### Finding a target density among crystals that contain tin

Among 9 crystals that contain tin, I searched for the one whose density is 5.38 g/cm³, with a tolerance of 0.06 g/cm³. I calculated the density for each candidate in turn using r2SCAN in VASP.

Since the mean atomic mass was already available for all candidates, I collected it in this table.

| candidate | structure | mean atomic mass (u) |
|---|---|---|
| SiGe6Sn5 | P31m | 88 |
| Rb2Sn2O3 | R-3m | 65 |
| Ge5Sn3 | P-43m | 90 |
| Sr3Ti2SnO9 | P4/mmm | 41 |
| Si3Ge2Sn3 | P1 | 73 |
| Ag2HgSnTe4 | I-42m | 131 |
| Hg2GeSnBi3P | P1 | 156 |
| Ge4Sn3Te7 | C2/m | 110 |
| ZnCu2SnSeS3 | P1 | 61 |

I chose the next candidate based on earlier results for crystals that contain tin, where a higher mean atomic mass usually comes with a higher density.

1. I started with Rb2Sn2O3, which gave 4.64 g/cm³.
2. The value was too low. I therefore picked Ge5Sn3, with a higher mean atomic mass of 90 u, and got 5.48 g/cm³.
3. From a linear estimate based on the last two results, the target should lie near a mean atomic mass of 87 u. The closest remaining candidate was SiGe6Sn5, at 88 u, which gave 5.36 g/cm³.

This crystal is the one I was looking for, so the search ended there.